Runs with PBEsol in VASP 6.6.1 determine at which pressure the band gap of BP (zinc blende) comes to 1.071 eV, within 0.007 eV. Runs can be made at 0, 5, 10 and 20 GPa and at no other settings.

The run at 10 GPa comes first and gives 1.033 eV. Since the value is too low and one point gives no direction, 20 GPa is tried next, giving 0.965 eV. A straight line through the last two runs reaches the target at about 4.4 GPa. The nearest available setting, 5 GPa, gives 1.071 eV. With the target of 1.071 eV met within tolerance, no further run is needed. The search took three runs.